At which share of B replaced by Al does the mean nearest-neighbour distance of BN (single layer) reach 1.5970 Å, within 0.0200 Å? We answer this with revPBE+D3(BJ) calculations in VASP 6.6.1. The setting must come from the list 0, 33.3, 66.7 and 100 %, as these are the only values at which a run is possible.

The first run, at 33.3 %, gives 1.5244 Å. We are below the target but cannot yet tell which way to move, so we calculate at 0 % as well. This gives 1.4515 Å.

From a linear estimate through the last two points, the target lies at about 66 %. At 66.7 %, the closest available setting, the calculation gives 1.5844 Å. With this value inside the tolerance, the search stops. It takes three runs in all.

The table that follows records each of these runs, arranged in the order in which they took place.

```
share replaced (%),mean nearest-neighbour distance (Å)
33.3,1.5244
0,1.4515
66.7,1.5844
```